HgS (zinc blende): finding the pressure that gives a chosen mean nearest-neighbour distance

For HgS (zinc blende), the aim is a mean nearest-neighbour distance of 2.523 Å within 0.002 Å. The pressure is varied, and each setting is calculated with PBEsol in VASP. We were able to run the calculations at 0, 1, 2 and 3 GPa, and at no other settings.

Starting at 3 GPa, we obtain 2.513 Å. Because pressure usually brings the atoms closer together, a result that is too low tells us which side of the range to try next. We therefore choose 1 GPa and obtain 2.536 Å.

From a straight line through the latest two values, the target falls at roughly 2.1 GPa. Running the nearest setting, 2 GPa, gives 2.524 Å. The result is close enough to the target of 2.523 Å, and the search stops after three runs.